A target density among crystals that contain gallium

Which of 13 crystals that contain gallium has a density of 7.28 g/cm³, within 0.40 g/cm³? We calculate the density for one candidate at a time with r2SCAN in the unnamed code. The mean atomic mass of every candidate is already known and is listed below.

| candidate | structure | mean atomic mass (u) |
|---|---|---|
| Ta2GaC | R3m | 110.91 |
| ScGa2InO6 | Imm2 | 39.52 |
| GaCu3 | Cu3Au type | 65.09 |
| LiGaS2 | Amm2 | 35.20 |
| Ga2InSb2P | P3m1 | 88.13 |
| GaFeCo2 | Heusler | 60.86 |
| La2Ga5In5Co | I-4m2 | 96.88 |
| Ta2GaMo | Heusler | 131.89 |
| CaGaC | P4/nmm | 40.60 |
| NbGaF6 | R-3 | 34.58 |
| GaInS2 | P4/mmm | 62.17 |
| Ga6Sb3AsP2 | Pmm2 | 76.71 |
| AlGaInN3 | P6_3mc | 42.26 |

Earlier results for crystals that contain gallium suggest a rule. Those with a higher mean atomic mass mostly show a higher density, and this steers the choice.

We start with LiGaS2 and obtain a density of 3.05 g/cm³. Since the value is below the target, the next choice is Ga6Sb3AsP2, whose mean atomic mass is higher at 76.71 u. The result is 5.15 g/cm³. Drawing a straight line through the last two results gives a mean atomic mass of about 118.81 u for the target. Next, then, is Ta2GaC (110.91 u), with 13.03 g/cm³. A straight line through the last two results puts the target at a mean atomic mass of about 85.95 u. Of those left, Ga2InSb2P comes nearest (88.13 u), and it gives 5.24 g/cm³. The last two results, joined by a straight line, point to a mean atomic mass near 94.10 u. Running La2Ga5In5Co, whose mean atomic mass of 96.88 u is the nearest among those left, gives 7.00 g/cm³. This crystal meets the target of 7.28 g/cm³, and the search stops here.